**Finding the strain along [010] under uniaxial stress that gives Ge3SnO8 (Immm) the density we want**

We want to find the strain along [010] under uniaxial stress at which Ge3SnO8 (Immm) has a density of 6.41 g/cm³, give or take 0.01 g/cm³. To get there, we run PET-OMAD-S in UPET. We can only run it at -2.4, -1.2, 0, +1.2 and +2.4 %, so those are the settings to pick from.

First try: 0 %, which gives 6.36 g/cm³.

So far the result is too low. The physics helps here: stretching a crystal usually lowers its density. Following that, we pick -2.4 %, which comes out at 6.47 g/cm³.

The linear estimate from the last two runs puts the target at about -1.1 %. At -1.2 %, the nearest option, we get 6.41 g/cm³.

That's within the tolerance of the target, so we can stop here.